For BaZrAl2O6 (R32), the pressure is sought at which the volume per atom equals 10.91 Å³, within 0.04 Å³. Calculations with SevenNet-l3i5, carried out in SevenNet 0.13.0, provide the answer. Only the settings 0, 3, 6 and 12 GPa are accessible to calculation.

The first run, at 6 GPa, gives 10.75 Å³. The value obtained so far is too low. Since pressure lowers the volume per atom, the next run is made at 0 GPa, which gives 11.14 Å³. According to a straight line through the last two points, the target lies at about 3.5 GPa. Of the available settings, 3 GPa is nearest. It yields 10.94 Å³. The result is thus close enough to the target, and the search is complete after three runs.

A complete list of the runs, arranged in the order in which they were made, is given below.

```
pressure (GPa)  volume per atom (Å³)
6                              10.75
0                              11.14
3                              10.94
```